# Tuning the mean nearest-neighbour distance of Al2Au (antifluorite) by thickness of a film with (111) faces

For Al2Au (antifluorite), the thickness of a film with (111) faces is sought that gives a mean nearest-neighbour distance of 2.5750 Å to within 0.0030 Å. Each setting is evaluated with r2SCAN in the unnamed code. Calculations are available only at 3.5, 6.9, 10.4 and 13.9 Å, so the question can be answered only for these settings.

Starting at 3.5 Å, the calculation returns 2.5098 Å. Because the opening run at the extreme end of the range already produced a value below the target, the search could move in one direction only. At 6.9 Å the result was 2.5621 Å.

Further along in the same direction, at 10.4 Å, the calculation gives 2.5659 Å, as the previous step was too short. Although the last step went the right way, it fell short, so the next run is made further on at 13.9 Å. It yields 2.5764 Å. That value is acceptable, and the search is complete.